The aim is to find the biaxial strain in the (0001) plane at which the strain normal to the plane of W4Se5S3 (P3m1) equals -0.347 % to within 0.060 %. I use GFN1-xTB calculations carried out with tblite 0.8.0. The settings available to me were -2, -1, +1 and +2 %, and I have no results in between.

I start at -1 % and obtain 0.284 %. At this point my result was too high. It is known that a crystal that is stretched in a plane usually gets thinner across it, so the next setting I chose was +2 %, and it yielded -0.630 %. The last two runs, joined by a straight line, put the target at roughly +1.1 %. At +1 %, the nearest available setting, I find -0.313 %. This is close enough to -0.347 % to meet the tolerance, and I stopped there.